The question is which biaxial strain in the (001) plane brings the density of Ba8Sb4H2O (I4/mmm) to 5.51 g/cm³ within 0.02 g/cm³. It is answered by runs with PBEsol in VASP. Results can be obtained at -2.4, -1.2, 0, +1.2 and +2.4 % only.

The first run, at −1.2 %, gives 5.40 g/cm³.

So far the value is too low. It is known that stretching a crystal usually lowers its density. This points to −2.4 % as the next setting. The result is 5.50 g/cm³. This is within the tolerance. The search ends.